The candidates are 12 crystals that contain copper. The goal is a maximum zone-centre phonon frequency without LO shift of 213.37 cm⁻¹, within 7.00 cm⁻¹. Each candidate is calculated separately with PET-OMat-S in UPET.

The table below gives the known mean nearest-neighbour distance of each candidate. The values are taken from earlier calculations.

| candidate | structure | mean nearest-neighbour distance (Å) |
|---|---|---|
| CuIr | P4/mmm | 2.66 |
| Cs2MnCuI6 | P-3m1 | 3.11 |
| Ni2Cu3AgSn2 | R3m | 2.61 |
| CdCu2O3 | P3m1 | 2.00 |
| Cu2AuSn | Heusler | 2.76 |
| InCuPd2 | P3m1 | 2.69 |
| In2CuAuSn6 | C2 | 2.81 |
| PrCu3C2 | P6/mmm | 2.30 |
| Cu7Au | Fm-3m | 2.62 |
| Ga3CoCu | P3m1 | 2.44 |
| GaCoCu2 | P4mm | 2.46 |
| BaCu2S3 | Cmcm | 2.45 |

In earlier results for crystals that contain copper, the mean nearest-neighbour distance and the maximum zone-centre phonon frequency without LO shift mostly move in opposite directions. Candidates with a larger mean nearest-neighbour distance are therefore expected to have a lower maximum zone-centre phonon frequency without LO shift. This guides the choice. The search begins with CdCu2O3, which gives a maximum zone-centre phonon frequency without LO shift of 473.25 cm⁻¹. The result lies above the target. The search moves to a larger mean nearest-neighbour distance. The next candidate is In2CuAuSn6, with 2.81 Å. It yields 152.23 cm⁻¹. The linear estimate through the last two points is a mean nearest-neighbour distance of about 2.66 Å. No remaining candidate matches it exactly. CuIr is nearest, at 2.66 Å, and gives 235.59 cm⁻¹. A linear estimate from the last two results points to a mean nearest-neighbour distance of about 2.70 Å. The closest remaining candidate is InCuPd2, with 2.69 Å. Its result is 217.29 cm⁻¹. This crystal is the one that was looked for. The search ends here.